The target is a change in volume per atom of −5.14 % for InBP2 (R3m), with a tolerance of 0.30 %, and the setting to be varied is the pressure. The calculations are done with PBEsol in Quantum ESPRESSO. For this question, the available settings are 1.5, 3, 4.5 and 6 GPa. Runs at any setting in between cannot be made.

As a starting point, a run at 6 GPa yields −6.90 %. With the first run at an extreme setting and its value too low, all remaining choices lay on one side. Of these, 3 GPa was taken next. Its result was −3.51 %. By a linear estimate from the two most recent runs, the target lies at about 4.4 GPa. The calculation at the nearest available setting, 4.5 GPa, gives −5.15 %. This is close enough to the target to end the search, which took three runs in total.